Screening crystals of space group P-43m that contain sulfur for a target band gap

This section searches 9 crystals of space group P-43m that contain sulfur for one with a band gap of 1.21 eV, within 0.06 eV, calculating one candidate at a time with LDA in GPAW 26.7.0. All calculations use structures relaxed beforehand with PBEsol.

For each candidate, the table gives the known mean atomic mass.

```
candidate  mean atomic mass (u)
Hg4TeS3                     128
Na2Cd3S4                     57
Zn3CdS4                      55
Hg4Te3S                     152
Cd4SeS3                      78
Zn4Se3S                      66
Cd4Se3S                      90
VCu3S4                       46
Zn4SeS3                      55
```

For crystals of space group P-43m that contain sulfur, earlier results point to a trend: a higher mean atomic mass mostly comes with a smaller band gap. The choice of candidates follows it.

The first candidate is Hg4TeS3, with a band gap of 0.00 eV.

This is too low, so a crystal with a lower mean atomic mass comes next: Na2Cd3S4, whose mean atomic mass is 57 u. It gives 1.19 eV.

This is the crystal that was looked for, and the search ends here.